For SiC (P3m1), the pressure that gives a lattice parameter a of 2.793 Å, within 0.001 Å, is sought with rev-vdW-DF2 calculations in VASP 6.6.1. Runs can be made at 0, 0.5, 1 and 2 GPa and at no other settings.

The first run, at 0 GPa, gives 2.796 Å. Because pressure usually shortens the lattice parameters, a value that is too high points to 1 GPa. That setting gives 2.789 Å. On a straight line through the last two points, the target lies at about 0.43 GPa. A run at the nearest setting, 0.5 GPa, gives 2.793 Å. This is within tolerance of the target, 2.793 Å, and the search ends after three runs.